We seek the strain along [001] under uniaxial stress at which Sn2Se3S (Pm) has a volume per atom of 24.85 Å³, to within 0.01 Å³, and determine it with PBE+D3(BJ) calculations in VASP 6.6.1. For this question the available settings are 0, +0.8, +1.6 and +2.4 %, and the answer must be drawn from among them.

The search starts at 0 %, where the calculation gives 24.81 Å³. The value so far is too low. Since stretching a crystal usually gives it more volume, the next setting lies on the side that corrects this, and it is +1.6 %. It gives 24.95 Å³.

A straight line through the last two points meets the target at about +0.46 %. The nearest available setting, +0.8 %, yields 24.88 Å³. The available settings do not allow the target of 24.85 Å³ to be met within the tolerance. The two neighbouring settings 0 % and +0.8 % bracket it, and +0.8 % comes nearer, with 24.88 Å³. A straight line between their results meets the target at about +0.46 %.